### The strain along [11-20] under uniaxial stress at which InAuO2 (P6_3/mmc) reaches a given volume per atom

To find the strain along [11-20] under uniaxial stress at which InAuO2 (P6_3/mmc) has a volume per atom of 14.58 Å³ (within 0.02 Å³), calculations were run with PBEsol using VASP. The data set contains runs for -2.4, -1.2, 0, +1.2 and +2.4 %, and for no other settings.

A first run is made at -2.4 %. It gives 14.51 Å³. Because stretching a crystal usually gives it more volume, a value that is too low tells us which side to search next. The next setting is -1.2 %, with a result of 14.59 Å³. That lies close enough to the target of 14.58 Å³, so no further runs are needed. If one interpolates between the runs, a value of exactly 14.58 Å³ corresponds to about -1.35 %.